# Search over biaxial strain in the (001) plane for a target mean nearest-neighbour distance of HfSnO4 (Cmmm)

Runs with PET-OMat-S in UPET were carried out on HfSnO4 (Cmmm) to find the biaxial strain in the (001) plane that gives a mean nearest-neighbour distance of 2.0821 Å, within 0.0006 Å. Only the settings -1, -0.5, 0, +0.5 and +1 % are available for the runs.

A first run was made at +0.5 %, giving 2.0927 Å.
The value obtained so far is too high. Since stretching a crystal usually moves its atoms apart, the next run is made with 0 %, which gives 2.0922 Å.
The direction of the last step was correct, but it did not go far enough. At −0.5 %, further on, 2.0888 Å was obtained.
According to a straight line through the last two points, the target lies at about −1.49 %. A run at the nearest setting, −1 %, yielded 2.0819 Å.
The tolerance is met, so the search is ended here.